The task is to find the biaxial strain in the (100) plane that gives Al5Ga3N8 (P-4) a volume per atom of 10.775 Å³. The result may differ from the target by 0.020 Å³. Each run uses PBE in VASP. Runs can be carried out at -3.6, -2.4, -1.2 and 0 % and at no other settings.

We begin with a run at 0 %. This gives 11.056 Å³.

The last value was too high. It is known that stretching a crystal usually gives it more volume. We therefore try −2.4 %. With this setting the result is 10.785 Å³. That meets the target of 10.775 Å³. No further runs are needed.